Runs with LDA in GPAW are used to find the biaxial strain in the (001) plane at which Al4CuRu (P4/mmm) reaches a volume per atom of 16.07 Å³. A deviation of up to 0.02 Å³ is accepted. Calculations can be done for 0, +0.75, +1.5 and +2.25 % and for no other setting.

The search begins with a run at 0 %, which gives 15.84 Å³. So far the result is too low. Since stretching a crystal usually gives it more volume, the next run uses +0.75 %. The result is 15.95 Å³. By a linear estimate, the target lies at about +1.57 %. The next run is at +1.5 %, the nearest available setting. It yields 16.08 Å³. This is close enough to the target of 16.07 Å³. The search is complete.